## Finding the biaxial strain in the (0001) plane at which AlBAs2 (R3m) has the desired mean nearest-neighbour distance

Calculations with LDA, run in CP2K 2026.2, are used to find the biaxial strain in the (0001) plane that gives AlBAs2 (R3m) a mean nearest-neighbour distance of 2.152 Å within 0.002 Å. The runs are restricted to the settings -2, -1, 0, +1 and +2 %. Intermediate values cannot be computed.

Starting at 0 %, the result is 2.160 Å. The value obtained is too high. Physically, stretching a crystal usually moves its atoms apart. The search accordingly proceeds to -2 %, with a result of 2.144 Å. A straight line through the last two runs reaches the target at about -1.0 %. The nearest setting available is -1 %, which gives 2.152 Å. The result lies within the tolerance of the target value, so the search is complete after three runs.

A summary of the runs, in the sequence in which they were made, is given below.

```
strain (%),mean nearest-neighbour distance (Å)
0,2.160
-2,2.144
-1,2.152
```